Search over biaxial strain in the (100) plane for a chosen mean nearest-neighbour distance of Fe4Ni2PdPt (Pmm2)

This search looks for the biaxial strain in the (100) plane at which the mean nearest-neighbour distance of Fe4Ni2PdPt (Pmm2) equals 2.525 Å within 0.005 Å. Each run is a PET-OMat-S calculation in UPET 0.3.1. The available settings are -4.5, -3, -1.5 and 0 %. I cannot run the calculation at any other value.

The first run, at -4.5 %, gives 2.495 Å.

The value so far is too low. Since stretching a crystal usually moves its atoms apart, I moved to -3 %, which gave 2.527 Å. This result is close enough to the target of 2.525 Å, and I end the search after two runs.